Among 14 crystals that contain arsenic, one with a volume per atom of 15.9 Å³, within 0.6 Å³, was sought. Candidates were calculated one after another with PBE, using VASP 6.6.1.

Below, the already known mean atomic mass is listed for every candidate.

```
candidate      structure  mean atomic mass (u)
Al6SbAs4P             Cm                 51.19
CoAs2P2           P2_1/c                 54.15
HoFe4As12           Im-3                 75.73
AlIn2Sb2As          Imm2                 95.84
LaGeAs             I-4m2                 95.49
MgMn6Al3As3        P-6m2                 50.74
Al3SbAs2            P3m1                 58.76
Sr3Ni6As4P2         Immm                 65.11
In4Sb3As              Cm                112.44
EuZn2AsP            P3m1                 77.72
Nb3As3I2Br            Cm                 93.02
Al5In2Sb2As5         R3m                 70.19
Zr10Al3As3         P-62m                 76.12
ZnSiAsP       I2_12_12_1                 49.84
```

Earlier results for crystals that contain arsenic showed that those with a higher mean atomic mass mostly had a larger volume per atom, and this guided the choice of candidates.

First, HoFe4As12 was taken, giving a volume per atom of 17.0 Å³. A candidate with a lower mean atomic mass was needed because the result was too high. Sr3Ni6As4P2, with 65.11 u, gave 17.5 Å³. Sr3Ni6As4P2 went against the expected trend, moving away from the target, which showed that more than the mean atomic mass mattered. To bring the value down, CoAs2P2 was calculated next, its mean atomic mass being 54.15 u and thus lower. The result was 16.3 Å³. The crystal therefore met the requirement, and the search stopped here.